The mean nearest-neighbour distance of CuGe3Te4 (Cmmm) as a function of pressure

At which pressure does the mean nearest-neighbour distance of CuGe3Te4 (Cmmm) come to 2.82 Å, within 0.01 Å? We answer this with calculations using PBE in GPAW. Only the settings 0, 2, 4, 6 and 8 GPa were available for the calculations.

We start at 6 GPa, which gives 2.80 Å.

The value so far is too low. Since pressure usually brings the atoms closer together, the next setting should lie on the side that corrects this, so we try 4 GPa, which gives 2.83 Å. Since the result now agrees with the target within the tolerance, no further runs are needed.